Problem: determine the biaxial strain in the (0001) plane that gives Li3P (P6_3/mmc) a volume per atom of 15.327 Å³ ± 0.030 Å³. Method: CHGNet 0.3.0, as run in the chgnet package. Only the settings 0, +1, +2 and +3 % can be computed.

The first run, at 0 %, gives 14.877 Å³. So far the value is too low. It is known that stretching a crystal usually gives it more volume. The search therefore moves to +2 %, with the result 15.325 Å³. This agrees with the target of 15.327 Å³ to within the tolerance, which ends the search after two runs.